CdSe (zinc blende): search over share of Se replaced by S for a target transverse speed of sound

Calculations with PBEsol in VASP 6.6.1 were used to find the share of Se replaced by S that brought the transverse speed of sound of CdSe (zinc blende) to 1.692 km/s, within 0.010 km/s. We could run the calculations at 0, 25, 50, 75 and 100 %, and at no other settings.

The first run, at 75 %, gave 1.840 km/s. Too high. With only one point the direction was not known, so a second run followed at 50 %, giving 1.761 km/s. Fitting a straight line to the last two runs gave about 28 %. The closest setting on hand, 25 %, was run next and gave 1.693 km/s. The search ended here, since the result was inside the tolerance. Total: three runs.